At what biaxial strain in its plane does the film height of GeSe (single layer) come to 2.67 Å, within 0.01 Å? Calculations with AM05 in SIESTA will settle this. It is worth stating the constraint explicitly: the only settings available for runs are -1.5, 0, +1.5 and +3 %.

We begin at 0 % and obtain 2.62 Å. We are too low, but one run does not show which direction raises the value. A second run at −1.5 % gives 2.67 Å. This result is within the tolerance, so the search is finished.